The task is to find the biaxial strain in the (0001) plane at which BeTe (wurtzite) has a volume per atom of 22.676 Å³, within 0.090 Å³. The runs use SevenNet-l3i5 in SevenNet 0.13.0. Runs can be made only at -3.6, -2.4, -1.2 and 0 %. Settings in between cannot be run.

First run: 0 %, giving 22.926 Å³. Because stretching a crystal usually gives it more volume and the current value is too high, the next setting to try is -1.2 %. This yields 22.495 Å³. The search ends without a match. The target 22.676 Å³ falls between the results for -1.2 % and 0 %, two neighbouring settings. Neither lies within the tolerance. -1.2 % comes closest, at 22.495 Å³. Linear interpolation puts the target near -0.7 %.